## Lattice parameter c of TiAlMoC (P-3m1) as a function of pressure

For TiAlMoC (P-3m1), the lattice parameter c is to be brought to 13.3318 Å within 0.0060 Å by choosing the pressure. Runs use PBEsol in VASP. Calculations are limited to 0, 2, 4 and 6 GPa.

At 2 GPa, the first calculation gives 13.4078 Å. The value so far is too high. Since pressure usually shortens the lattice parameters, the next setting is 4 GPa, on the side this points to. It gives 13.3675 Å. A straight line through the last two runs reaches the target at about 5.8 GPa. The nearest available setting, 6 GPa, gives 13.3294 Å. The result is within the tolerance. The search is complete after three runs.